The aim is to find the biaxial strain in the (001) plane at which WMo (Cmmm) has a maximum zone-centre phonon frequency without LO shift of 248 cm⁻¹, to within 1 cm⁻¹. I use MACE-MPA-0 in MACE. Available settings: -3.6, -2.4, -1.2 and 0 %. Calculations at other settings are not possible.

The first run, at 0 %, gives 229 cm⁻¹. My first run used the setting at one end of the range, and its result came out too low. That leaves only settings on one side, so I ran -2.4 % next, which gives 243 cm⁻¹. The linear estimate from the last two runs is about -3.3 %. I run the closest setting, -3.6 %, and get 249 cm⁻¹. This result lies within the tolerance of the target, and I stop after three runs.